### Search over share of P replaced by As for a target lattice parameter a of MgGeP2 (I-42d)

The aim was to find the share of P replaced by As at which the lattice parameter a of MgGeP2 (I-42d) reached 5.8549 Å, within 0.0100 Å. This was answered with r2SCAN calculations in the unnamed plane-wave code. Runs were possible only at the following settings: 0, 25, 50, 75 and 100 %.

At 0 %, the first run gave 5.7652 Å. After the first run at an extreme setting gave a value that was too low, the search was limited to settings on one side. The result for 50 % was 5.8587 Å. This was within the tolerance, and the search ended after two runs. By interpolation, 5.8549 Å itself corresponded to about 48.0 %.